The task is to pick out, from 12 crystals of space group P-4 that contain oxygen, a crystal whose band gap is 4.41 eV within 0.20 eV. Each candidate is calculated in turn with PBEsol, using GPAW.

The mean atomic mass of each candidate is already known and is listed below.

```
candidate       mean atomic mass (u)
TiSi3O8                        21.68
TaNb2PO10                      39.84
Si6GeCO16                      21.21
V2WMoO10                       38.69
Ti3SnO8                        32.53
Si3CO8                         18.69
MgZn8SnO10                     41.30
TaNb2AsO10                     42.98
TaNb2VO10                      41.26
SrCa3Hf2Sn2O12                 49.71
Si3SnO8                        27.58
La2Y2ScAl3O12                  38.68
```

What helps here is that, for crystals of space group P-4 that contain oxygen, earlier results show a higher mean atomic mass mostly going with a smaller band gap. I picked candidates on that basis. The first candidate was V2WMoO10, with a band gap of 0.00 eV. That is too low, so the next candidate has a lower mean atomic mass: Si3CO8, with 18.69 u. It gave 6.27 eV. Drawing a straight line through the last two results, the target should lie near a mean atomic mass of 24.62 u. The closest remaining candidate is TiSi3O8 (21.68 u), which gave 4.30 eV. With 4.30 eV, TiSi3O8 meets the target of 4.41 eV. In all, this took three runs.